Finding a target band gap among crystals of space group C2/m

Among 10 crystals of space group C2/m, one is sought with a band gap of 0.89 eV, within 0.10 eV. Since each band gap must be calculated with HSE06 in the unnamed plane-wave code, the candidates are taken one by one. For all candidates, the mean atomic mass is known in advance:

\begin{tabular}{lr}
\hline
candidate & mean atomic mass (u) \\
\hline
Ba5SeS4 & 89.39 \\
MgBi2O6 & 59.81 \\
Sc2Ge2O7 & 31.56 \\
BaW2Se6 & 108.76 \\
CdPb5S6 & 111.73 \\
BaW2S6 & 77.49 \\
BaW2O6 & 66.78 \\
TaCo5 & 79.27 \\
Pd3PtSi8 & 61.59 \\
SrC2 & 37.21 \\
\hline
\end{tabular}

Earlier results for crystals of space group C2/m show that those with a higher mean atomic mass mostly have a smaller band gap. This guides the choice of the next candidate.

The calculation for SrC2, the first candidate, yields 3.73 eV. This is too high, so a crystal with a higher mean atomic mass is chosen next: BaW2S6, with a mean atomic mass of 77.49 u. It gives 1.26 eV. A straight line through the last two results puts the target at a mean atomic mass of about 83.52 u. Of the remaining candidates, TaCo5 comes nearest (79.27 u), and it gives 0.00 eV. The search is therefore concluded without a crystal that meets the target of 0.89 eV. On the evidence collected and by the search rule, the mean atomic mass of the wanted crystal should lie between 77.49 u and 79.27 u. No candidate that has not yet been computed lies in this range. Of the crystals examined, BaW2S6 came closest, with 1.26 eV.